### Finding the compressive stress along z that gives Rh (fcc) the wanted volume per atom

I searched for the compressive stress along z that gave Rh (fcc) a volume per atom of 13.62 Å³ within 0.01 Å³, calculating each setting with r2SCAN in the unnamed code. The calculations could only be run at -2, 0, 0.5, 2 and 8 GPa.

My first run was at 0 GPa. It gave 13.74 Å³. Too high, and one point was not enough to know the direction. A second run at −2 GPa gave 13.77 Å³. A straight line through the last two runs reached the target at about 8.00 GPa. The nearest available setting was 8 GPa, which gave 13.62 Å³. That matched the target of 13.62 Å³ within the tolerance, so I stopped.